### Pressure as a control parameter for the lattice parameter c of ZrSiO4 (Cmmm)

The lattice parameter c of ZrSiO4 (Cmmm) was calculated with VASP at the PBE level for several values of the pressure, until a value of 2.9775 Å was reached within 0.0020 Å. Runs can be performed only at the settings 0, 3, 6 and 12 GPa, and no intermediate values are accessible.

The first calculation, performed at 0 GPa, yielded 2.9841 Å.

The value obtained so far was too high. Since pressure usually shortens the lattice parameters, the search moved to 3 GPa, which gave 2.9734 Å. Although the target of 2.9775 Å is bracketed by the results for the neighbouring settings 0 GPa and 3 GPa, both deviate from it by more than the tolerance. The best agreement is found for 3 GPa, with 2.9734 Å. By linear interpolation, the target would be reached at roughly 1.9 GPa.